## Matching a required band gap within crystals of two elements

The target is a band gap of 1.8 eV, with a tolerance of 0.1 eV, among 10 crystals of two elements. Each candidate is calculated separately with LDA+SOC in the unnamed code.

The table below gives the known mean atomic mass of each candidate.

<table>
<tr><th>candidate</th><th>structure</th><th>mean atomic mass (u)</th></tr>
<tr><td>CoSb3</td><td>skutterudite</td><td>106.05</td></tr>
<tr><td>Li2Se</td><td>antifluorite</td><td>30.95</td></tr>
<tr><td>MgTe</td><td>wurtzite</td><td>75.95</td></tr>
<tr><td>LiI</td><td>rock salt</td><td>66.92</td></tr>
<tr><td>InAs</td><td>zinc blende</td><td>94.87</td></tr>
<tr><td>Li2Te</td><td>antifluorite</td><td>47.16</td></tr>
<tr><td>TeO2</td><td>P2_12_12_1</td><td>53.20</td></tr>
<tr><td>Ga2O3</td><td>corundum</td><td>37.49</td></tr>
<tr><td>Rb2S</td><td>antifluorite</td><td>67.67</td></tr>
<tr><td>HgF2</td><td>fluorite</td><td>79.53</td></tr>
</table>

For crystals of two elements, earlier results link a higher mean atomic mass to a smaller band gap in most cases. This is used to pick the next candidate.

1. The first candidate is Li2Te, with a band gap of 2.1 eV.
2. The result is above the target, so I moved to a crystal with a higher mean atomic mass, namely LiI at 66.92 u. It gives 3.7 eV.
3. This run on LiI did not follow the expected trend, so the mean atomic mass is not the only thing that counts. The search continues. To bring the value down, the next candidate has a higher mean atomic mass: InAs (94.87 u). The result is 0.0 eV.
4. Linearly, the last two results point to a mean atomic mass near 81.27 u. The next candidate is HgF2, whose mean atomic mass of 79.53 u is nearest, and it gives 0.3 eV.
5. Too low. The next candidate is Rb2S, whose mean atomic mass is lower at 67.67 u, and it gives 1.8 eV.

This is close enough to 1.8 eV, and the search ends here after five runs.